Question: which strain along [100] under uniaxial stress gives Nb2WMo2 (I4/mmm) a mean nearest-neighbour distance of 2.767 Å, within 0.001 Å? It is answered by runs with PET-OMat-S in UPET 0.3.1. At settings other than -4.5, -3, -1.5 and 0 %, no runs are possible.

A first calculation at 0 % yields 2.772 Å.

Here the value is too high. It is known that stretching a crystal usually moves its atoms apart, so −1.5 % is chosen next. The run gives 2.766 Å.

The search therefore ends here, after two runs, with a result close enough to 2.767 Å.